# The distance to the site's neighbours of Al2SbAs (Cm) as a function of share of Al replaced by Ge

This section locates, by r2SCAN calculations in the unnamed plane-wave code, the share of Al replaced by Ge for which the distance to the site's neighbours of Al2SbAs (Cm) equals 2.64 Å within 0.01 Å. Calculations are available only at 0, 4.17, 8.33 and 16.67 %.

We begin at 0 %, which gives 2.59 Å. Because the first run, at the end of the range, produced a value below the target, the search continued on the only side left. The run at 4.17 % gave 2.64 Å. The target of 2.64 Å is thus met within the tolerance, and the search stops here.